**Finding the share of Ge replaced by Si that gives Ge2N2O (Cmc2_1) a chosen lattice parameter b**

For Ge2N2O (Cmc2_1), the lattice parameter b should reach 5.811 Å, within 0.020 Å. The task is to find the share of Ge replaced by Si at which this happens. Each run is a PBE calculation in Quantum ESPRESSO. Results can be computed for 0, 25, 50, 75 and 100 %, but not for any other setting.

The first calculation is at 75 %. The result is 5.614 Å. The result is below the target. With only one run, the direction is not yet known. A second run at 50 % gives 5.687 Å.

The last two runs define a straight line. This line reaches the target at roughly 8 %. The run at the nearest setting, 0 %, gives 5.844 Å. The results at 0 % and 50 % are on opposite sides of the target. I therefore chose 25 %, which lies between them. The result is 5.759 Å. No setting meets the target of 5.811 Å. It falls between the results for 0 % and 25 %, which are neighbours. Both results miss the tolerance. The best choice is 0 %, which gives 5.844 Å. Linear interpolation puts the target at about 10 %.